Finding the biaxial strain in the (001) plane that gives PbSe (rock salt) a target density

This search asks which biaxial strain in the (001) plane gives PbSe (rock salt) a density of 7.889 g/cm³, within 0.020 g/cm³. The calculations are done with r2SCAN in GPAW. Runs can be done at 0, +0.75, +1.5 and +2.25 %, but not at any setting in between or beyond.

Our starting point is 0 %, which gives 8.092 g/cm³. The current result is too high. Given that stretching a crystal usually lowers its density, the setting +1.5 % is the sensible next step, and it yields 7.879 g/cm³. The run at +1.5 % gives 7.879 g/cm³, which meets the target, so we stop after two runs. Interpolation between the runs places exactly 7.889 g/cm³ at about +1.430 %.